## Picking out one of the crystals of space group P222 with a given effective electron mass

Which of these 8 crystals of space group P222 has an effective electron mass of 0.195 mₑ, give or take 0.006 mₑ? We go through them one by one, computing the effective electron mass with PBEsol in VASP.

Earlier calculations provide the band gap for all of the candidates, collected in this table:

```
candidate    band gap (eV)
GaInCdSe4             0.84
Mg5Cd3Se8             1.66
RbYCdN2               0.31
GaInCdTe4             0.59
CsYCdN2               0.37
Mg5Cd3S8              2.30
CsRbY2Cd2N4           0.33
Sc3In5N8              1.11
```

What guides the choice is a trend in earlier results for crystals of space group P222: where the band gap is larger, the effective electron mass is mostly smaller. Our first pick is GaInCdTe4. It comes out at 0.104 mₑ. Since that is too low, RbYCdN2, with a smaller band gap of 0.31 eV, is next. Result: 0.291 mₑ. The linear estimate from the last two results is a band gap of about 0.45 eV. Of those left, CsYCdN2 is nearest, with 0.37 eV, and it comes out at 0.277 mₑ. Let me sum up where we are. The rule behind the search, together with the results in hand, narrows the band gap of the crystal we need to the range from 0.37 eV to 0.59 eV. None of the remaining untried candidates sits inside it, so the search stops here. The closest value we saw was 0.277 mₑ, and it belongs to CsYCdN2.